The task is to find the pressure at which TiSi2 (Fddd) has a mean nearest-neighbour distance of 2.525 Å. A deviation of 0.001 Å is allowed. Each run uses r2SCAN in GPAW 26.7.0. The calculations can be done only at 0, 1.5, 3 and 4.5 GPa.

The first run is at 0 GPa. It gives 2.531 Å. The result so far is too high. We know that pressure usually brings the atoms closer together. So the next run uses 1.5 GPa. It gives 2.524 Å. The value lies within the tolerance. We stop after two runs.